Identification of a crystal with a target Young's modulus among crystals that contain thorium

The question to be answered is which of 11 crystals that contain thorium has a Young's modulus of 110.72 GPa, within 5.00 GPa. The Young's modulus is calculated for one candidate at a time with r2SCAN in VASP 6.6.1. Earlier calculations provide the volume per atom for every candidate, as given in the following table.

```
candidate	volume per atom (Å³)
ThSn3 (Cu3Au type)	26.70
ThAg2 (P6/mmm)	22.90
ThAl (Cmcm)	26.86
ThPt3 (Cu3Au type)	18.78
ThRh3 (Cu3Au type)	17.31
Th2SiGeO8 (I-4m2)	13.96
ThY3 (Cu3Au type)	32.77
Th2AsP (P4/mmm)	23.45
ThS (rock salt)	23.42
ThP (CsCl type)	22.51
ThIr2 (cubic Laves)	18.91
```

Among crystals that contain thorium, a larger volume per atom has mostly been found to go with a lower Young's modulus. The choice of candidates is guided accordingly. The search is begun with ThRh3, for which 207.65 GPa is obtained. As the result is too high, ThAl is taken next, its volume per atom of 26.86 Å³ being larger. The calculation gives 102.22 GPa. If the last two results are joined by a straight line, the target corresponds to a volume per atom of roughly 26.09 Å³. Among those not yet calculated, ThSn3 (26.70 Å³) is nearest, and the result is 79.28 GPa. The outcome for ThSn3 moves away from the target, so the volume per atom is seen to be an imperfect guide. The search is continued with the remaining candidates. As the result is too low, Th2AsP is taken next, its volume per atom of 23.45 Å³ being smaller. The calculation gives 100.60 GPa. From a linear estimate based on the last two results, the target should be met at a volume per atom near 21.91 Å³. The closest candidate left is ThP, with 22.51 Å³, for which 105.85 GPa is obtained. This result is within the tolerance of the target, so the search among the crystals is complete.